At what biaxial strain in the (0001) plane does the in-plane stress of BaCa2F6 (P-3m1) come to 1.7 GPa, within a tolerance of 0.2 GPa? Calculations with PET-OMAD-S+D3(BJ) in UPET are used to find out. For this question the available runs cover -1.6, -0.8, +0.8 and +1.6 % only.

At −1.6 %, the starting point, the calculation yields −1.8 GPa. The value so far is too low, and since more stretching needs more tensile stress, the next setting to try is +0.8 %, which gives 0.9 GPa. A linear estimate from the last two results puts the target near +1.51 %, so the next run is at +1.6 %, the closest setting available, and gives 1.7 GPa. The result lies within the allowed deviation from the target, so the search ends after three runs.